We have 11 crystals of space group Cmmm and want one with a shear modulus of 27.11 GPa, allowing 4.00 GPa. Calculations with PET-OMat-S in UPET are made for one candidate at a time. We start from values of volume per atom that were already calculated for every candidate:

```
candidate  volume per atom (Å³)
NbGaO4                    11.43
TiAl2                     15.93
TiRuS4                    18.70
Nb3MoO8                   12.41
Al6CoRh5                  13.22
CrNiPdPt                  13.43
Ir3RuO8                   10.88
Co2NiPt3                  13.41
HfTi2CrN4                  9.92
TaNb2Ru9                  14.82
Al3Sn                     19.82
```

We let earlier results for crystals of space group Cmmm guide the choice. In those, a larger volume per atom mostly came with a lower shear modulus.

The search opens with CrNiPdPt. Its shear modulus is 85.25 GPa. Too high, then, and so the next candidate should have a larger volume per atom. We take TiRuS4 (18.70 Å³) and find 25.34 GPa. The search is finished, since this crystal comes close enough to 27.11 GPa. It took two runs.